## Finding the biaxial strain in the (010) plane that gives CoNiPt2 (Cmmm) a set volume per atom

The task is to set the biaxial strain in the (010) plane so that the volume per atom of CoNiPt2 (Cmmm) is 13.08 Å³, give or take 0.02 Å³. We use PBEsol calculations in VASP. Only the following settings are possible for the runs: -1, 0, +1 and +2 %.

We start at 0 %. The result is 12.89 Å³. It is known that stretching a crystal usually gives it more volume. The current value is too low, so the next setting was +1 %. This run gave 12.99 Å³. From the last two runs, a straight line puts the target near +1.9 %. We use +2 %, which is nearest. This gives 13.09 Å³. This is within the tolerance of the target, so the search ends.